Matching a wanted ionisation energy within films with (0001) faces

The aim is to find, among 10 films with (0001) faces, one with an ionisation energy of 4.13 eV to within 0.20 eV. Each candidate is calculated in turn with HSE06@PBE in GPAW. Structures used here come from earlier relaxations with PBEsol. Earlier calculations give the band gap of each candidate:

```
candidate       crystal structure    film  band gap (eV)
SnO2(0001)                 P3_221  10.4 Å           3.34
Ga2Se3(0001)               P6_122   9.6 Å           2.10
K3Sb(0001)               P6_3/mmc  21.4 Å           0.98
LiNbO3(0001)                  R-3   4.7 Å           6.05
Bi2O3(0001)                  R-3c   4.6 Å           2.86
Rh2O3(0001)                  R-3c   9.2 Å           1.68
Sn3N4(0001)                P6_3/m   6.9 Å           0.80
Sr3GaN3(0001)              P6_3/m  13.4 Å           1.58
Mg2Pt3O8(0001)               R-3m  14.5 Å           3.06
Ga2O3(0001)                  R-3c   9.0 Å           4.62
```

For films with (0001) faces, earlier results link a larger band gap to a higher ionisation energy in most cases. Candidates are picked with this in mind.

The first candidate is Bi2O3(0001), and its ionisation energy comes out as 5.27 eV. The result exceeds the target. We move to a smaller band gap and take Rh2O3(0001) (1.68 eV), which yields 6.00 eV. The result for Rh2O3(0001) moved away from the target, against the rule of thumb, so the band gap is not all that counts. The search continues. Since the value is above the target, we turn to K3Sb(0001), with a smaller band gap of 0.98 eV. It returns 2.72 eV. The straight line through the last two results reaches the target at a band gap of about 1.28 eV. Next is Sr3GaN3(0001), whose band gap of 1.58 eV is nearest, and the result is 4.17 eV. This is within the tolerance, so this crystal is the one sought.